### Adjusting the mean nearest-neighbour distance of Sr3Hf2SnO9 (P4/mmm) by pressure

The pressure is varied until the mean nearest-neighbour distance of Sr3Hf2SnO9 (P4/mmm) equals 2.197 Å to within 0.002 Å. Each run is a calculation with PBE in VASP. Runs can be carried out at 0, 2.5, 5 and 7.5 GPa only.

An initial calculation at 0 GPa yields 2.229 Å. The present value is too high. As pressure usually brings the atoms closer together, the appropriate next setting is 2.5 GPa. The calculation at this setting gives 2.218 Å. From the last two points, a linear estimate puts the target at roughly 7.3 GPa. Using 7.5 GPa, the nearest available setting, the calculation gives 2.198 Å. The deviation from 2.197 Å is within the tolerance. The search is therefore complete after three runs.